Density of CoPt3 (Cu3Au type) as a function of biaxial strain in the (110) plane

This section determines the biaxial strain in the (110) plane at which CoPt3 (Cu3Au type) has a density of 18.621 g/cm³, within 0.030 g/cm³, using PBEsol in Quantum ESPRESSO 7.5. For this search, the permitted settings are -1, 0, +1 and +2 % and no others.

A first run at 0 % results in 19.084 g/cm³. It is known that stretching a crystal usually lowers its density. As the current value is too high, the next setting is +2 %, and it gives 18.614 g/cm³.

The target of 18.621 g/cm³ is met within the tolerance, and no further runs are needed. By interpolation, the value of exactly 18.621 g/cm³ corresponds to about +1.97 %.